Calculations with PBEsol in the unnamed code, done one candidate at a time, are used to find which of 11 crystals that contain gallium has an elastic constant C11 of 79.27 GPa within 9.00 GPa. Below, the volume per atom of each candidate is given as found in earlier calculations.

```
candidate            volume per atom (Å³)
Sc3Al3Ga2Ru (P-62m)                  17.3
GaInSe3 (P6_3/mmc)                   24.6
Ga2CdSe4 (I-4)                       25.2
Al2GaIn2N5 (R3m)                     12.6
AlGaO3 (R-3c)                         9.2
GaSb (zinc blende)                   28.5
Sc2ZnGa (P4/mmm)                     18.0
Ba2GaOsO6 (Fm-3m)                    12.6
Mg2GaAgSe4 (I-42m)                   25.2
SrGa3Pt (I4mm)                       20.1
GaB2SbP2 (P3m1)                      16.4
```

Among crystals that contain gallium, a larger volume per atom has mostly gone with a lower elastic constant C11 in earlier results, and the search uses this to choose.

1. For Mg2GaAgSe4, the first candidate, the calculation gives 67.49 GPa.
2. With the result too low, GaInSe3 is chosen for its smaller volume per atom of 24.6 Å³. It returns 82.20 GPa.

After two runs, GaInSe3 is found to meet the target with a result of 82.20 GPa.